To find which of 12 crystals of space group P3m1 has a mean nearest-neighbour distance of 2.655 Å within 0.010 Å, I calculated the mean nearest-neighbour distance for one candidate at a time with PBE+D3(BJ) in GPAW 26.7.0. The table below gives the known mean atomic mass of each candidate.

| candidate | mean atomic mass (u) |
|---|---|
| TiSnTe2S2 | 81.0 |
| MgZnAsCl | 50.0 |
| Sn3Se2S4 | 71.4 |
| Ge3SnSeS7 | 53.3 |
| AlGa2As3 | 65.2 |
| Nb4Te2Se3S3 | 80.0 |
| GaTlSeS | 96.3 |
| MgCdTe2 | 98.0 |
| GaIn2Sb2As | 103.0 |
| Zr2Hf3Te4Se6 | 113.5 |
| Re2SeS3 | 91.3 |
| GaInS2 | 62.2 |

Among crystals of space group P3m1, a higher mean atomic mass has mostly gone together with a larger mean nearest-neighbour distance in earlier results, and we can use that to pick candidates.

First up is Nb4Te2Se3S3, with a mean nearest-neighbour distance of 2.570 Å. Too low. A higher mean atomic mass should help, so GaTlSeS is next, with a mean atomic mass of 96.3 u, and it gives 2.544 Å. So GaTlSeS didn't follow the trend. Its result is further off, and the mean atomic mass is evidently not all that counts. To bring the value up, the next candidate needs a higher mean atomic mass. That is Zr2Hf3Te4Se6, with 113.5 u, which gives 2.741 Å. Drawing a straight line through the last two points, the target sits near a mean atomic mass of 106.0 u. The closest remaining crystal is GaIn2Sb2As, at 103.0 u, which gives 2.656 Å. GaIn2Sb2As meets the target with 2.656 Å, after four runs.